# Films with (100) faces that contain oxygen with a given ionisation energy

Target: an ionisation energy of 3.9 eV (within 0.1 eV) among 12 films with (100) faces that contain oxygen. Candidates are calculated one at a time with PBEsol using VASP.

The following values of band gap come from earlier calculations on the candidates.

```
candidate       crystal structure                     film  band gap (eV)
CaLi2SiO4(100)              I-42m                    7.5 Å          3.730
ZrHfO4(100)                  P2_1                    5.0 Å          3.345
Al2In2S5O(100)                 C2                   18.1 Å          0.894
LiTaO3(100)                  Cmcm                    9.9 Å          3.352
Y2TeO2(100)                I4/mmm                    7.8 Å          0.884
Zr3Ti2O10(100)                  –   9 Å, Ti at the surface          1.669
ZnSiO3(100)                  C2/m                   17.6 Å          1.474
Sr2HfTiO6(100)               I4/m                    8.4 Å          2.979
V2CuO6(100)                   P-1                   13.8 Å          0.450
Ca2PtO4(100)                 Pbam                    5.7 Å          0.318
Li3SbO4(100)               I4/mmm                   10.4 Å          1.747
AlGa2InO6(100)                  –  12 Å, In at the surface          2.368
```

The candidates are films with (100) faces that contain oxygen. Earlier results for films with (100) faces that contain oxygen indicate that a larger band gap mostly comes with a higher ionisation energy, and this guides which candidate is tried.

Starting with LiTaO3(100), the calculated ionisation energy is 7.7 eV. The next candidate, Ca2PtO4(100), has a smaller band gap of 0.318 eV and gives 3.9 eV. The search stops here, since this crystal meets the target. Total: two runs.